Solving for thickness of a hydrogen-capped film with (11-20) faces: the band gap of Si3Sn (P3m1)

For Si3Sn (P3m1), we search for the thickness of a hydrogen-capped film with (11-20) faces at which the band gap equals 1.99 eV within 0.06 eV. All runs use PBE in GPAW. Runs are possible at 6.1, 8.1, 10.1 and 12.2 Å, and at no other setting.

We begin with 12.2 Å. The result is 0.85 eV. Since the first run sits at the end of the range and falls short, the next step goes the only way left. We try 8.1 Å and obtain 1.51 eV. The value approaches the target without reaching it, so we run at 6.1 Å. The result is 1.98 eV. That is close enough to the target 1.99 eV, and the search ends. It takes three runs in total.